We searched for the pressure at which ScInN2 (R3m) had a minimum direct gap of 1.39 eV, allowing a deviation of 0.01 eV. All runs used PBEsol in VASP. We could only run calculations at 0, 2.5, 5 and 10 GPa, so we limited the search to these settings.

We started at 0 GPa and got 1.33 eV. We had started at one end of the range, and the result there was already too low. Because no setting lay further out on that side, the search could only continue in the other direction. The next run used 5 GPa and returned 1.45 eV. A straight line through the last two runs reached the target at about 2.5 GPa. The nearest setting available was 2.5 GPa, which gave 1.39 eV. The value lay within the tolerance, and the search was complete after three runs.